At which strain along [0001] under uniaxial stress does Si3Ge3N8 (R-3m) have a mean nearest-neighbour distance of 1.870 Å? Tolerance 0.001 Å. Runs use PET-OMAD-S in UPET 0.3.1. We can compute at -2.4, -1.2, 0, +1.2 and +2.4 % and at no other settings.

First calculation at 0 % gives 1.883 Å.

Value too high at this point. Stretching a crystal usually moves its atoms apart, so we try -1.2 % next. The run gives 1.877 Å.

By a straight line through the last two points, the target lies at about -2.6 %. The run at -2.4 %, the closest setting available, gives 1.870 Å.

This is within the tolerance of the target. The search ends.